**Finding a target band gap among crystals that contain barium**

Among 10 crystals that contain barium, one is sought whose band gap lies within 0.100 eV of 2.387 eV. Candidates are calculated one after the other, using revPBE in GPAW. All calculations start from structures that had been relaxed with PBE.

Known values of mean atomic mass for the candidates:

<table>
<tr><th>candidate</th><th>mean atomic mass (u)</th></tr>
<tr><td>BaZnPdAs2 (C2/m)</td><td>91.8</td></tr>
<tr><td>Ba3Mg2Hf3Bi10 (Amm2)</td><td>171.4</td></tr>
<tr><td>BaSrZr2O6 (Amm2)</td><td>50.3</td></tr>
<tr><td>BaSrMg4P4 (P-3m1)</td><td>44.6</td></tr>
<tr><td>BaSrMg4As4 (P-3m1)</td><td>62.2</td></tr>
<tr><td>BaSrHf2O6 (Cmmm)</td><td>67.8</td></tr>
<tr><td>Ba3Mg2Hf3Sb10 (Amm2)</td><td>123.0</td></tr>
<tr><td>Ba2TaBiO6 (R-3)</td><td>76.1</td></tr>
<tr><td>Ba2ZrTiO6 (Fm-3m)</td><td>51.0</td></tr>
<tr><td>Ba3HfTi2O9 (Cmmm)</td><td>55.3</td></tr>
</table>

The choice is guided by earlier results for crystals that contain barium. In these, a higher mean atomic mass mostly comes with a smaller band gap. Ba3Mg2Hf3Sb10 is calculated first. It gives 0.000 eV. Below the target. The search turns to Ba2ZrTiO6, whose mean atomic mass is 51.0 u, a lower value. Its result is 2.330 eV. The search ends with this crystal, after two runs. Its result is within the tolerance.